**Screening crystals with the cubic Laves structure for a crystal with a given mean nearest-neighbour distance**

Among 15 crystals with the cubic Laves structure, we look for one with a mean nearest-neighbour distance of 3.6458 Å, to within 0.0400 Å. Calculations use r2SCAN+rVV10 in VASP 6.6.1, one candidate per run. The table below gives the known mean atomic mass of every candidate.

| candidate | mean atomic mass (u) |
|---|---|
| CaRh2 | 81.97 |
| ZrCo2 | 69.70 |
| BaPd2 | 116.72 |
| CaPd2 | 84.31 |
| ScNi2 | 54.11 |
| ZrCr2 | 65.07 |
| CsBi2 | 183.62 |
| ZrMo2 | 94.37 |
| EuPd2 | 121.60 |
| CaPt2 | 143.41 |
| RbBi2 | 167.81 |
| SrPd2 | 100.15 |
| ZrV2 | 64.37 |
| NaBi2 | 146.98 |
| KBi2 | 152.35 |

Earlier results for crystals with the cubic Laves structure point to a trend. A higher mean atomic mass mostly comes with a larger mean nearest-neighbour distance, so we pick candidates accordingly.

Candidate one: CaPt2. Result: 2.8558 Å.

That's too low, so next is a crystal with a higher mean atomic mass: CsBi2, at 183.62 u. It gives 3.6332 Å.

This is the crystal we were looking for, so the search ends here.